We determine, with PBEsol in VASP, the biaxial strain in the (001) plane at which Sr2HfTiO6 (I4/m) attains a minimum direct gap of 2.66 eV to within 0.02 eV. The accessible settings are restricted to -3, -1.5, 0, +1.5 and +3 %.

We begin at 0 % and obtain 2.74 eV.

Too high, but the trend is not yet known. A second run at +3 % yields 2.51 eV.

A straight line through the last two runs reaches the target at about +1.0 %. The nearest available setting, +1.5 %, gives 2.65 eV.

The result lies within tolerance, so the search stops after three runs.

The table below lists every run in chronological order.

<table>
<tr><th>strain (%)</th><th>minimum direct gap (eV)</th></tr>
<tr><td>0</td><td>2.74</td></tr>
<tr><td>3</td><td>2.51</td></tr>
<tr><td>1.5</td><td>2.65</td></tr>
</table>